The aim is to find the pressure at which the density of Mg5ZnO6 (Cmmm) reaches 4.08 g/cm³, to within 0.01 g/cm³. This is determined from calculations with PET-OMat-S in UPET 0.3.1. Results can only be obtained for 0, 2.5, 5 and 7.5 GPa.

Starting at 5 GPa, the result is 4.14 g/cm³.

At this stage the result is too high. It is known that pressure raises the density, so the search moved to 2.5 GPa, which gave 4.08 g/cm³.

This lies within the tolerance, so the search ends here.